A wanted change in volume per atom and where to find it among point defects in crystals that contain selenium

Among 10 point defects in crystals that contain selenium, we look for one whose change in volume per atom equals 0.7 % to within 0.1 %. The change in volume per atom is calculated with PBEsol in VASP 6.6.1, one candidate after another.

Each candidate's distance to the site's neighbours is already available from earlier calculations, and the table below sets these values out.

```json
[
  {"candidate": "FeSe", "crystal structure": "NiAs type", "defect": "12.5% As", "mean distance to neighbours (Å)": 2.44},
  {"candidate": "TeSe", "crystal structure": "C2", "defect": "16.7% Br", "mean distance to neighbours (Å)": 3.03},
  {"candidate": "MgPbTeSe", "crystal structure": "R3m", "defect": "14.3% Au", "mean distance to neighbours (Å)": 2.85},
  {"candidate": "Mg6SeSO4", "crystal structure": "P-3m1", "defect": "Br-doped, cell of 48 atoms", "mean distance to neighbours (Å)": 2.62},
  {"candidate": "Cd6Se5S", "crystal structure": "P3m1", "defect": "As-doped, cell of 36 atoms", "mean distance to neighbours (Å)": 2.58},
  {"candidate": "PbSe", "crystal structure": "rock salt", "defect": "S-doped, cell of 32 atoms", "mean distance to neighbours (Å)": 3.00},
  {"candidate": "Sc2Sb2Te5Se", "crystal structure": "Cm", "defect": "Sn-doped, cell of 30 atoms", "mean distance to neighbours (Å)": 3.29},
  {"candidate": "LaCuSeO", "crystal structure": "P4/nmm", "defect": "Zr-doped, cell of 32 atoms", "mean distance to neighbours (Å)": 2.06},
  {"candidate": "Cd4TeSe3", "crystal structure": "P3m1", "defect": "Al-doped, cell of 32 atoms", "mean distance to neighbours (Å)": 2.59},
  {"candidate": "Zn4Se3S", "crystal structure": "Cm", "defect": "8.33% As", "mean distance to neighbours (Å)": 2.39}
]
```

Within point defects in crystals that contain selenium, earlier results show that a larger change in volume per atom is mostly found together with a larger distance to the site's neighbours, and we let this guide the choice.

Our first choice is MgPbTeSe with 14.3% Au, for which we obtain -0.9 %. To raise the result, a candidate with a larger distance to the site's neighbours is selected: Sn-doped Sc2Sb2Te5Se (3.29 Å), giving 3.7 %. A linear estimate from the last two results places the target near a distance to the site's neighbours of 3.00 Å. Among those left, S-doped PbSe comes closest with 3.00 Å, and the calculation gives -0.6 %. A straight line through the last two results puts the target at a distance to the site's neighbours of about 3.09 Å. Of the crystals left, TeSe with 16.7% Br comes nearest, with 3.03 Å, and it gives 0.7 %. Since this is within the tolerance of the target, this crystal is the one we were looking for.